### Adjusting share of In replaced by Al to reach a chosen Young's modulus in ScIn2N3 (Cc)

The question is at which share of In replaced by Al the Young's modulus of ScIn2N3 (Cc) comes to 130.86 GPa, within 3.00 GPa. The runs use MACE-MPA-0 in MACE. Runs are possible only at 0, 25, 50, 75 and 100 %.

The search starts at 50 %. The result is 140.47 GPa. The value is too high. One run does not show the direction. A second run at 100 % gives 202.62 GPa.

The value moved away from the target. So the next run goes the other way, to 25 %. It gives 132.82 GPa. The target 130.86 GPa is met within the tolerance. The search ends here.